Calculations with r2SCAN, run in VASP, are used here to find the biaxial strain in the (100) plane that brings the density of Si5GeSn2 (Pm) to 3.763 g/cm³ within 0.010 g/cm³. The calculations can only be run at a fixed set of settings: 0, +1.5, +3 and +4.5 %.

At 0 %, the starting point, the result is 3.933 g/cm³.

It is well established that stretching a crystal usually lowers its density. Given that the current value is too high, +3 % is the natural next choice, and it yields 3.758 g/cm³.

That meets the target within the tolerance, so no further runs are needed.

Strictly, interpolation between the runs suggests 3.763 g/cm³ is hit at about +2.91 %.